**The minimum direct gap of crystals that contain chlorine: a targeted search**

Among 10 crystals that contain chlorine, a crystal is sought whose minimum direct gap equals 4.8 eV to within 0.2 eV. Candidates are calculated one after the other with WC in Elk. The crystal structures used here had previously been relaxed with PBE. Prior to the search, the mean atomic mass of each candidate is known. These values are given below.

| candidate | structure | mean atomic mass (u) |
|---|---|---|
| CsSnI2Cl | Pmmm | 108 |
| NaCuCl2 | P4/mmm | 39 |
| LiCl | wurtzite | 21 |
| K2NaCl3 | P-3m1 | 35 |
| BaBrCl | P4/nmm | 84 |
| CsPbI2Cl | Pmmm | 126 |
| LiCl | CsCl type | 21 |
| LiCl | rock salt | 21 |
| Y2Cl3 | C2/m | 57 |
| Sr2NCl | R-3m | 56 |

The choice is guided by earlier results for crystals that contain chlorine, in which those with a higher mean atomic mass mostly have a smaller minimum direct gap. The search begins with CsSnI2Cl, which gives 1.7 eV. This is too low, so a crystal with a lower mean atomic mass is taken next: Y2Cl3, whose mean atomic mass is 57 u. It gives 0.7 eV. The value obtained for Y2Cl3 departs from the target rather than approaching it. This shows that the mean atomic mass is not the only relevant factor, and further candidates are considered. As the value falls short of the target, the next candidate is chosen with a lower mean atomic mass. This is LiCl (wurtzite) (21 u), which yields 5.8 eV. This is too high, so a crystal with a higher mean atomic mass is taken next: NaCuCl2, whose mean atomic mass is 39 u. It gives 1.2 eV. The result lies below the target. Moving to a lower mean atomic mass, the next candidate is K2NaCl3, at 35 u, and it gives 4.9 eV. The search is complete, since this crystal meets the target, 4.8 eV.